## Matching a set ionisation energy within sheets that contain hafnium

Which of 10 sheets that contain hafnium has an ionisation energy of 6.135 eV, within 0.080 eV? The ionisation energy is calculated for one candidate at a time with optB88-vdW in SIESTA.

Candidates and their band gap, from prior calculations:

\begin{tabular}{lrr}
\hline
candidate & form & band gap (eV) \\
\hline
HfS2 & single layer & 1.24 \\
ZrHfSe2S2 & single layer & 0.76 \\
Zr2HfSnO8 & single layer & 2.35 \\
ZrHfO4 & single layer & 4.35 \\
Zr2HfSe6 & single layer & 0.65 \\
HfBrN & 2 layers & 2.07 \\
HfSn2Se6 & single layer & 0.22 \\
ZrHfS4 & single layer & 1.11 \\
HfSe2 & single layer & 0.74 \\
ZrHfP2ICl & single layer & 1.16 \\
\hline
\end{tabular}

In earlier results for sheets that contain hafnium, the ionisation energy is mostly higher when the band gap is larger. This is used to choose the next candidate.

For ZrHfO4, the first candidate, the ionisation energy comes out as 7.934 eV.

Too high. The next choice is HfBrN, whose band gap is smaller at 2.07 eV. It yields 6.169 eV.

This is the crystal that was looked for, after two runs.